Setting the lattice parameter c of Sc2Ge2Te5 (P-3m1) through the pressure

At what pressure does the lattice parameter c of Sc2Ge2Te5 (P-3m1) come to 16.3542 Å, within 0.0400 Å? The runs below, done with rev-vdW-DF2 in VASP 6.6.1, answer this. I should say that runs are possible at 0, 2, 4, 6 and 8 GPa and at nothing in between.

At 0 GPa, the first calculation gave 17.0624 Å. Up to now the value is too high. It is known that pressure usually shortens the lattice parameters. Following that, the search moves on to 4 GPa, where the result is 16.5321 Å. A linear estimate from the last two runs gives about 5.3 GPa. The next run was therefore at 6 GPa, the nearest available setting, with a result of 16.3792 Å. This result is close enough to 16.3542 Å, so no further runs are needed. The search took three runs in total.